# Choice of pressure for a target Fermi velocity of SnPb (I-4m2)

The Fermi velocity of SnPb (I-4m2) should reach 11.5 ×10⁵ m/s, within 0.1 ×10⁵ m/s. The pressure needed for this is found by PBE calculations in VASP 6.6.1. Calculations are available only at 0, 1, 2 and 4 GPa.

The first run, at 4 GPa, gives 12.4 ×10⁵ m/s.

With the value of the first run too high at the extreme setting, the search can proceed in one direction only. It continues with 2 GPa, giving 12.0 ×10⁵ m/s.

A straight line through the last two runs reaches the target at about -0.5 GPa. The nearest available setting, 0 GPa, gives 11.5 ×10⁵ m/s.

With the target of 11.5 ×10⁵ m/s met within tolerance, no further run is needed. The search took three runs.